### The strain along [11-20] under uniaxial stress at which HfS2 (CdI2 type) reaches the wanted density

The question was at which strain along [11-20] under uniaxial stress the density of HfS2 (CdI2 type) reaches 6.21 g/cm³, to within 0.01 g/cm³. I've tried to answer it with PET-OMat-S+D3(BJ) calculations in UPET. I should mention that I'm limited to -1, 0, +1 and +2 %, and runs at any other setting aren't possible.

At -1 %, the starting point, the result was 6.29 g/cm³. So far the value had come out too high. As stretching a crystal usually lowers its density, the sensible next step was 0 %, and that run gave 6.25 g/cm³. Going by a straight line through the two most recent runs, the target should lie near +1.0 %. I used the nearest available setting, +1 %, which gave 6.21 g/cm³. This meets the target of 6.21 g/cm³. The answer is therefore +1 %, with 6.21 g/cm³, found in three runs.